Target: mean nearest-neighbour distance of GaAs (zinc blende) equal to 2.435 Å, tolerance 0.001 Å. Variable: biaxial strain in the (001) plane. Method: PBEsol. Program: Quantum ESPRESSO 7.5. Runs are available only at the following settings: -3, -2, -1 and 0 %.

Starting at -1 %, the result is 2.443 Å. As stretching a crystal usually moves its atoms apart, a value that is too high indicates on which side to continue. The next run uses -3 % and yields 2.426 Å. A straight line through the two most recent results crosses the target at approximately -1.9 %. Calculated at -2 %: 2.435 Å. The tolerance is met. No further runs are made.